The question for NiSi (Pnma) is at which strain along [010] under uniaxial stress its uniaxial stress reaches 0.5 GPa, within 0.1 GPa. We answer it with PBE calculations in VASP 6.6.1. We can run the calculation at -1, -0.5, +0.5 and +1 %, but not at settings between these values.

At -1 %, the starting point, the result is -0.9 GPa. Our current value was too low. Physics helps here: more stretching needs more tensile stress. That fixes the side of the next setting, -0.5 %, and the run there gave -0.5 GPa. We are closer but not there yet, so we continued in the same direction to +1 %. It gives 1.0 GPa. A straight line through the last two runs reaches the target at about +0.50 %. The nearest setting available is +0.5 %, and it gives 0.5 GPa. This result is inside the tolerance, so the search is complete.